Reaching a wanted isotopically pure lattice thermal conductivity at 300 K in SiC (P6_3mc) by adjusting the biaxial strain in the (10-10) plane

We now ask at which biaxial strain in the (10-10) plane the isotopically pure lattice thermal conductivity at 300 K of SiC (P6_3mc) reaches 462 W/(m K), to within 5 W/(m K), and we answer this with calculations using PET-MAD-S 1.6 in UPET 0.3.1. Here the choice is limited: a run can be performed at -1, -0.5, 0, +0.5 and +1 %, and at no other setting.

The first run, at 0 %, gives 436 W/(m K).

That lies below the target. With only one run we do not yet know which way to move, so we add a run at +0.5 %, which yields 411 W/(m K).

A straight line through the last two runs reaches the target at about −0.52 %. The nearest available setting is −0.5 %, which gives 459 W/(m K).

This meets the target of 462 W/(m K) within the tolerance, which brings the search to an end.